# Screening crystals that contain selenium by minimum direct gap

This part of the data set looks for a crystal among 14 crystals that contain selenium whose minimum direct gap is 1.30 eV, to within 0.10 eV. Candidates are calculated one after the other with G0W0@PBE in VASP. Structural relaxation was done in a separate, earlier step with PBEsol, and the values here were computed on the resulting structures.

The table below gives the mean atomic mass of each candidate, which was already known before the search began.

```
candidate   structure  mean atomic mass (u)
AgSbSe2          P3m1                  96.9
MgZnTeSe         P3m1                  74.1
ZnPbSe2         P-4m2                 107.6
RbMg2AsSe       I-4m2                  57.6
ZnCd2Se3         P3m1                  87.9
HgGeSe2        Pmn2_1                 107.8
ScAl2InSe6         R3                  68.8
MgZnCdSe3        P3m1                  73.2
Na2Li2TeSe        R3m                  44.4
CaLi4Se2I2     P4/mmm                  53.3
In4SeS3            Pm                  79.3
NaBiTeSe          R3m                 109.6
Sr2PtSeO6        C2/m                  54.5
K2PdSe2          Immm                  68.5
```

Among crystals that contain selenium, earlier results indicate that a higher mean atomic mass mostly goes with a smaller minimum direct gap, so the search was steered by the mean atomic mass of each candidate. The first candidate is In4SeS3, which gives 2.04 eV. The result is too high. A crystal with a higher mean atomic mass is chosen next, namely AgSbSe2, with 96.9 u, and the calculation gives 0.70 eV. A straight line through the last two results puts the target at a mean atomic mass of about 89.0 u. Of the candidates left, ZnCd2Se3 comes closest, with 87.9 u, and gives 1.37 eV. With this the search ended, since this crystal meets the target of 1.30 eV, after three runs in total.